The question addressed was at which biaxial strain in the (111) plane the density of states near the Fermi level of MnSi (P2_13) attains 0.765 states/eV per atom, within 0.010 states/eV per atom. It was answered by LDA calculations performed with CP2K. The calculations were based on structures relaxed in advance with PBE. Calculations can be performed only at the following settings: 0, +1, +2 and +3 %.

The first run, at 0 %, gave 0.685 states/eV per atom. A value below the target was obtained in the first run, which used a setting at one end of the range. The search is therefore continued on the one remaining side, with +2 %. The result is 0.772 states/eV per atom.

This lies within the tolerance, and the search is ended. The setting at which exactly 0.765 states/eV per atom would be obtained is estimated by interpolation at about +1.84 %.